ZnS (P6_3mc): setting the volume per atom with the strain along [1-100] under uniaxial stress

We want to find the strain along [1-100] under uniaxial stress at which ZnS (P6_3mc) has a volume per atom of 19.649 Å³, give or take 0.005 Å³. To find it, we run Stillinger-Weber calculations in LAMMPS. The available settings are limited to -3, -2, -1 and 0 %.

At 0 %, the first calculation yields 19.749 Å³. Our current value is too high, and stretching a crystal usually gives it more volume. The search therefore moves to -1 %, which gives 19.702 Å³. From a straight line through the previous two runs, the estimate is about -2.1 %. The next run is at -2 %, as near to it as we can get, giving 19.671 Å³. Drawing a straight line through the last two results, we expect the target near -2.7 %. We take the closest available setting, -3 %, and get 19.651 Å³. This lies within the tolerance around the target of 19.649 Å³, and the search stops after four runs.

The table below lists all the runs described above, in the order in which they were made.

```
strain (%),volume per atom (Å³)
0,19.749
-1,19.702
-2,19.671
-3,19.651
```